**Finding the pressure at which Ta2NbRu4W (P4mm) reaches a wanted lattice parameter c**

For Ta2NbRu4W (P4mm), we ask which pressure gives a lattice parameter c of 13.79 Å, with a tolerance of 0.01 Å, and answer it with PBEsol runs in GPAW. Runs can be performed at 0, 2, 4 and 8 GPa, but not at any intermediate setting.

We start at 0 GPa, which gives 13.91 Å.

Because pressure usually shortens the lattice parameters, a value that is too high points toward 2 GPa. That run gives 13.88 Å.

The last two runs suggest, on a straight line, a setting of about 8.0 GPa. We use 8 GPa and get 13.79 Å.

This matches the target of 13.79 Å within the tolerance, so the search ends.